Among 13 crystals of space group P4/mmm that contain rhodium, we look for a density of 9.576 g/cm³, within 0.200 g/cm³. The density of each candidate is calculated in turn, with MACE-MPA-0 in MACE. For every candidate we already know the mean atomic mass, as the following table shows.

| candidate | mean atomic mass (u) |
|---|---|
| Y2ZnRh | 86.5 |
| Al2CoRh | 54.0 |
| Ti2CuRh | 65.5 |
| TaNbRh6 | 111.4 |
| Al2NiRh | 53.9 |
| Al2CuRh | 55.1 |
| Hf2VRh | 127.7 |
| Al2CuRh3 | 71.0 |
| RhMo | 99.4 |
| Fe2PdRh | 80.3 |
| Al3Rh | 46.0 |
| TiRh | 75.4 |
| Al6Co5Rh | 46.6 |

For crystals of space group P4/mmm that contain rhodium, earlier results give a useful rule: the mean atomic mass and the density mostly rise together, so a higher mean atomic mass points to a higher density. We let this guide the search.

Our first calculation is for Al2CuRh3, with a result of 8.811 g/cm³. That is too low, so we turn to a crystal with a higher mean atomic mass: Fe2PdRh, with 80.3 u. It gives 9.647 g/cm³. So this crystal fits the target within the tolerance, and we stop here.